I search 14 crystals that contain osmium for a density of states near the Fermi level of 0.32 states/eV per atom ± 0.02 states/eV per atom, calculating one candidate after another with r2SCAN in the unnamed plane-wave code. Earlier calculations give the mean nearest-neighbour distance of each candidate:

| candidate | mean nearest-neighbour distance (Å) |
|---|---|
| HfOsSi (P-62m) | 2.5678 |
| Tl2OsBr6 (Fm-3m) | 2.7406 |
| LiOsSi2O6 (Fm-3m) | 2.0293 |
| OsB2 (P6_3/mmc) | 1.9773 |
| YOs2Si2 (I4/mmm) | 2.5406 |
| K2OsMoO6 (P4/mmm) | 2.0936 |
| K2OsBr6 (Fm-3m) | 2.7496 |
| TiOs (CsCl type) | 2.6679 |
| LiOsGe2O6 (Fm-3m) | 2.0358 |
| SrMgOsO4 (I4mm) | 1.9915 |
| ThOs2B2 (Fddd) | 2.2508 |
| SrMnOsO4 (I4mm) | 1.9975 |
| Ba2AlOsS6 (Fm-3m) | 2.5728 |
| ThOs2 (cubic Laves) | 2.8767 |

For crystals that contain osmium, earlier results show mean nearest-neighbour distance and density of states near the Fermi level mostly rising together: a larger mean nearest-neighbour distance usually means a higher density of states near the Fermi level. I pick candidates accordingly. My first run is for SrMnOsO4. The density of states near the Fermi level is 0.36 states/eV per atom. Too high. I pick OsB2, with a smaller mean nearest-neighbour distance of 1.9773 Å, and get 0.31 states/eV per atom. It matches the target of 0.32 states/eV per atom, and I stop after two runs.